Which of 12 crystals of space group R32 that contain tungsten has a formation energy of 0.0890 eV/atom, within 0.0100 eV/atom? Calculations with r2SCAN in the unnamed code are run for one candidate at a time. The candidates and their known mean atomic masses are listed below.

| candidate | mean atomic mass (u) |
|---|---|
| Ti3W5 | 133 |
| Ta3Al2W3 | 144 |
| Ti3W3Sb2 | 117 |
| Ta2WN3 | 98 |
| Nb3Al2W3 | 111 |
| Al5W | 53 |
| Ti3Al2W3 | 94 |
| Hf3W3Sb2 | 166 |
| Nb3W5 | 150 |
| W5Mo3 | 151 |
| W3P2C | 104 |
| Al2W3Mo3 | 112 |

The choice among candidates rests on a trend seen earlier for crystals of space group R32 that contain tungsten. There, a higher formation energy mostly accompanies a higher mean atomic mass.

1. W5Mo3 is calculated first. The result is 0.1011 eV/atom.
2. The result is above the target. Moving to a lower mean atomic mass leads to Ta3Al2W3, whose mean atomic mass is 144 u. The calculation gives −0.1380 eV/atom.
3. The last two results define a straight line that meets the target at a mean atomic mass near 151 u. The candidate Nb3W5, with 150 u, comes closest. The calculation gives 0.0878 eV/atom.

With this result the sought crystal is found. The search is complete.